### Selection of a crystal with a given effective electron mass from crystals of space group P-3m1 that contain selenium

Objective: identify which of 12 crystals of space group P-3m1 that contain selenium has an effective electron mass of 0.14 mₑ, within 0.01 mₑ. The effective electron mass is calculated for one candidate at a time with rev-vdW-DF2 in VASP 6.6.1.

Earlier calculations give the following values of minimum direct gap for the candidates.

```
candidate     minimum direct gap (eV)
Sc2GeSb2Se7                       0.5
Mg2In2Te2Se3                      1.1
Ge2Bi2Se5                         0.3
Sc2Ge2Se5                         0.8
MoTeSe                            1.2
Pb2Bi2Se5                         0.3
Ca2Bi2Se5                         0.8
HfSn4Se10                         0.8
ZnCdSe2                           0.9
Ba2Bi2Se5                         0.4
ZrSn3Se4S4                        0.9
Sr2Bi2Se5                         0.6
```

Among crystals of space group P-3m1 that contain selenium, a larger minimum direct gap has mostly gone with a larger effective electron mass in earlier results. The next candidate is chosen on this basis.

1. The first candidate is Sc2GeSb2Se7. Its effective electron mass is 0.29 mₑ.
2. Above target. Selecting a smaller minimum direct gap: Ge2Bi2Se5, minimum direct gap 0.3 eV, result 0.14 mₑ.

The value lies within the tolerance around the target of 0.14 mₑ, so this crystal is the one sought.